# Which of the crystals with the Heusler structure has the wanted maximum zone-centre phonon frequency without LO shift

Which of 10 crystals with the Heusler structure has a maximum zone-centre phonon frequency without LO shift of 319.48 cm⁻¹, within 10.00 cm⁻¹? The maximum zone-centre phonon frequency without LO shift is calculated for one candidate at a time with PET-OMAD-S in UPET. The mean atomic mass of every candidate is already known. The table lists it.

| candidate | mean atomic mass (u) |
|---|---|
| RuWGe2 | 107.54 |
| LiZnPd2 | 71.29 |
| TaGaCu2 | 94.44 |
| Al2CuAg | 56.34 |
| HfInAu2 | 171.81 |
| HfInAg2 | 127.26 |
| LiAl2Ni | 29.90 |
| HfInCu2 | 105.10 |
| VGaFe2 | 58.09 |
| AlCu2Ru | 63.79 |

Among crystals with the Heusler structure, a higher mean atomic mass has in earlier results mostly gone together with a lower maximum zone-centre phonon frequency without LO shift. The search draws on this tendency.

A first calculation for HfInCu2 gives a maximum zone-centre phonon frequency without LO shift of 171.37 cm⁻¹. Too low a result points to a crystal with a lower mean atomic mass. The choice is Al2CuAg, with 56.34 u. It yields 236.45 cm⁻¹. The value lies below the target. A lower mean atomic mass is called for, and LiAl2Ni, at 29.90 u, gives 469.72 cm⁻¹. The search ends without a match. On the results so far and the rule that guided the search, the wanted crystal should have a mean atomic mass between 29.90 u and 56.34 u. None of the untried candidates lies in that range. The closest result was that of Al2CuAg, at 236.45 cm⁻¹.